# Maximum atomic spin moment of LaMnO3 (cubic perovskite) as a function of pressure

Calculations with PBE in VASP are used to find the pressure at which the maximum atomic spin moment of LaMnO3 (cubic perovskite) comes to 3.148 μB, allowing a deviation of 0.010 μB. Calculations can be performed only at the following settings: 0, 3, 6, 9 and 12 GPa.

A first calculation at 0 GPa yields 3.314 μB. A value that is too high at the extreme setting used first confines the search to one side. Accordingly, the next run is made at 3 GPa and gives 3.293 μB. Proceeding further in the same direction, the next run is made at 6 GPa. It gives 3.250 μB. A straight line through the last two runs reaches the target at about 13.1 GPa. The nearest available setting is 12 GPa, which gives 3.041 μB. According to a straight line through the last two points, the target lies at about 8.9 GPa. Of the available settings, 9 GPa is nearest. It yields 3.151 μB. The deviation from the target is within the tolerance, and the search ends here.